MgO (rock salt): finding the strain along [001] under uniaxial stress that gives a chosen minimum direct gap

The aim here is to find the strain along [001] under uniaxial stress that gives MgO (rock salt) a minimum direct gap of 7.10 eV, within 0.02 eV. I ran the calculations with PBE0 in VASP 6.6.1. The structures used here had already been relaxed with PBEsol. The settings are limited to -1, 0, +1 and +2 %, so any run has to use one of them.

I started at -1 %, which gave 7.19 eV.

The first run, made at the limit of the available settings, produced a value that was too high. All remaining candidates therefore lay on one side of it, and of these I took 0 %, which gave 7.15 eV.

Following a straight line through the last two runs leads to about +1.3 %. The nearest available setting, +1 %, gave 7.06 eV.

No setting met the tolerance. The target of 7.10 eV lies between the results for 0 % and +1 %, which are neighbouring settings, but neither result is close enough. The closer of the two is +1 %, at 7.06 eV. A straight line between the two results reaches the target at about +0.6 %.